To find the thickness of a film with (11-20) faces that gives MgS (wurtzite) an ionisation energy of 7.194 eV (within 0.004 eV), we ran a series of HSE06 calculations in VASP. Only the settings 6, 10.1, 14.1 and 18.1 Å can be used here, so any value in between has to be judged from these runs.

Run 1 is at 10.1 Å and yields 7.146 eV. This falls short of the target, but the direction of change is not yet known. A run at 14.1 Å gives 7.182 eV. The last step went the right way but not far enough. Going further, to 18.1 Å, gives 7.193 eV. This is acceptably close to the target of 7.194 eV, so the search is complete.